The aim is to find, among 8 crystals of space group R3c, one with a formation energy of −1.7733 eV/atom, within 0.0700 eV/atom. Candidates are calculated one by one with r2SCAN+rVV10 in the unnamed code.

Earlier calculations give the volume per atom of each candidate:

| candidate | volume per atom (Å³) |
|---|---|
| MgTiO3 | 10.12 |
| GaBiO3 | 11.94 |
| MgPbO3 | 11.93 |
| LiTaO3 | 10.40 |
| AlInS3 | 19.35 |
| MgSiO3 | 8.32 |
| MgHfO3 | 11.27 |
| ScAlO3 | 9.69 |

Among crystals of space group R3c, earlier results link a larger volume per atom to a higher formation energy in most cases. The search uses this.

Candidate one is MgPbO3, at −1.8548 eV/atom.

Since the result lies below the target, GaBiO3 comes next, with a larger volume per atom of 11.94 Å³. Its value is −1.7282 eV/atom.

This crystal is the one sought, and the search ends.